### Finding the strain along [001] under uniaxial stress that gives Sn2Bi2O7 (Fd-3m) the wanted transverse strain

I want to find the strain along [001] under uniaxial stress at which Sn2Bi2O7 (Fd-3m) has a transverse strain of -0.520 %, to within 0.060 %. The runs use MACE-MPA-0 in MACE 0.3.16. The calculations can be set up at -2, -1, +1 and +2 %, and at no other settings.

The run at -2 % comes out at 0.589 %. The value so far is too high. Since a crystal that is stretched in one direction usually shrinks across it, the next run moves to +1 %, which gives -0.282 %. The straight line through the two latest points crosses the target at roughly +1.8 %. At +2 %, the nearest setting, the value is -0.556 %. The run at +2 %, with -0.556 %, meets the target. Three runs were needed.